At which share of Mn replaced by Re does the volume per atom of Mn2Al (I4/mmm) come to 14.2 Å³, within 0.1 Å³? We find out with r2SCAN in VASP. The runs exist for 0, 25, 50, 75 and 100 %, and for no other settings.

The search starts at 25 %, with a result of 12.1 Å³. The value is too low. One run does not show which way to go, so we try 50 %. It gives 12.8 Å³. Fit a straight line to the last two points. It predicts the target at about 100 %. At 100 %, the nearest setting, we obtain 14.2 Å³. This is close enough. We end the search here.